The question here is at which biaxial strain in the (111) plane the mean nearest-neighbour distance of AlSb (zinc blende) reaches 2.681 Å, within 0.001 Å, and we answer it with PBE+D3(BJ) calculations in SIESTA. Now, runs can be done at -1.2, 0, +1.2 and +2.4 %, but not at any other setting.

We start at 0 %, which gives 2.675 Å.
What we have so far is too low. Physics helps here: stretching a crystal usually moves its atoms apart. Following that, the next setting is +1.2 %, and it gives 2.678 Å.
A straight line through the last two runs reaches the target at about +2.4 %. The nearest setting we can use is +2.4 %, and it gives 2.681 Å.
That is close enough, and with three runs made the search is finished.